**Searching crystals of space group Pm for a target longitudinal speed of sound**

Which of 12 crystals of space group Pm has a longitudinal speed of sound of 4.55 km/s, within 0.10 km/s? We calculate the longitudinal speed of sound for one candidate at a time with PBEsol in VASP.

For each candidate the volume per atom is already known from previous calculations, as shown below.

```
candidate     volume per atom (Å³)
MgZnCd2Te4                  32.386
In4AsP3                     26.054
SrCa3Br2N2                  20.908
Al4AsP3                     21.046
Mg2ZnCdS3O                  19.535
BaSr3Br2N2                  24.977
Fe2Se3S                     15.202
Al2GaInSb3As                28.807
CaY2Te3Se                   31.384
Al3GaSb2As2                 25.884
Ga4AsP3                     20.678
Ga4Sb2AsP                   24.692
```

The search is guided by earlier results for crystals of space group Pm: where the volume per atom is larger, the longitudinal speed of sound is mostly lower.

First we calculate Mg2ZnCdS3O: the longitudinal speed of sound is 5.30 km/s.

The result exceeds the target. We pick a crystal with a larger volume per atom, Ga4Sb2AsP at 24.692 Å³, and obtain 4.59 km/s.

With this result the target of 4.55 km/s is met, and the search among the crystals is complete.